Which of the crystals of space group P-43m that contain phosphorus comes closest to the target formation energy

The question for this part of the work was which of 10 crystals of space group P-43m that contain phosphorus reaches a formation energy of -0.11 eV/atom, within 0.02 eV/atom. We answered it with PET-OMat-S+D3(BJ) calculations in UPET, one candidate after another. Earlier calculations have already given the mean nearest-neighbour distance for every candidate, and these values are collected in the following table.

| candidate | mean nearest-neighbour distance (Å) |
|---|---|
| In4Sb3P | 2.6912 |
| Al4Sb3P | 2.5092 |
| In4AsP3 | 2.5683 |
| Al4AsP3 | 2.3765 |
| In4SbP3 | 2.6038 |
| Al4As3P | 2.4078 |
| Ga3InP4 | 2.3921 |
| In4BiP3 | 2.6210 |
| Ga4As3P | 2.4112 |
| In4As3P | 2.6008 |

For crystals of space group P-43m that contain phosphorus, previous results indicate that the formation energy tends to be higher where the mean nearest-neighbour distance is larger, and the choice of the next candidate followed this trend.

A first calculation, for In4AsP3, yielded a formation energy of -0.18 eV/atom.

The result was too low. We therefore chose a candidate with a larger mean nearest-neighbour distance, In4BiP3 with 2.6210 Å, and obtained -0.05 eV/atom.

From a linear estimate based on the last two results we expected the target near a mean nearest-neighbour distance of 2.5967 Å, so we took In4As3P, the closest remaining candidate at 2.6008 Å, and obtained -0.17 eV/atom.

Following a straight line through the previous two results, we looked for a mean nearest-neighbour distance near 2.6109 Å. The best match left was In4SbP3, with 2.6038 Å, and it gave -0.11 eV/atom.

With this result the sought crystal had been found, and no further candidates were examined.